For Ga7InSe4S4 (Cm), the task is to find the strain along [010] under uniaxial stress at which the band gap comes to 1.978 eV, give or take 0.020 eV. The runs were done with HSE06@PBE in GPAW 26.7.0. Before these calculations, the structures were relaxed with PBE+D3(BJ), which is a different method from the one used for the values here. One thing to be aware of is that the setting cannot be varied freely. Runs are possible at -2, -1, 0, +1 and +2 % and at no other values.

Starting at 0 %, the value is 1.836 eV. Too low so far. To see which way the value moves, a second run was made at -1 %, with the result 1.927 eV. If the value changed linearly, the target would be reached near -1.6 %. So the next run is at -2 %, the nearest setting available, giving 1.981 eV. That is within the tolerance, so the search stops here.